### Locating a desired minimum direct gap among crystals of space group R32

Using PBE in VASP, the minimum direct gap was computed candidate by candidate to find, among 14 crystals of space group R32, one at 2.030 eV within 0.100 eV.

For each candidate, the mean nearest-neighbour distance had been obtained in earlier calculations. These values are shown below.

| candidate | mean nearest-neighbour distance (Å) |
|---|---|
| MgAl2SnO6 | 1.9284 |
| Ga7Te10 | 2.6357 |
| LuYSc2O6 | 2.1122 |
| BaSc2HfO6 | 2.0687 |
| Sc2PbB2O7 | 1.6170 |
| Sc2PbB2Se7 | 2.1787 |
| Sc5InN6 | 2.1564 |
| BaSc2ZrO6 | 2.0751 |
| ZrAl2PbO6 | 1.9906 |
| MgHfAl2O6 | 1.9206 |
| BaSc2TiO6 | 1.9925 |
| LaYAl2O6 | 2.0028 |
| ScAlO3 | 1.9724 |
| TiO2 | 1.8245 |

Previous results on crystals of space group R32 showed the mean nearest-neighbour distance and the minimum direct gap mostly moving in opposite directions, those with a larger mean nearest-neighbour distance having a smaller minimum direct gap. This guided the search.

1. First, 3.534 eV was obtained for LuYSc2O6.
2. Since the value exceeded the target, the next candidate was chosen with a larger mean nearest-neighbour distance. The calculation for Sc2PbB2Se7 (2.1787 Å) yielded 1.902 eV.
3. Drawing a straight line through the last two results gave an estimated mean nearest-neighbour distance of about 2.1735 Å. The closest remaining candidate was Sc5InN6, with 2.1564 Å, which gave 1.960 eV.

The search among crystals ended here, as this candidate matched the target within the tolerance.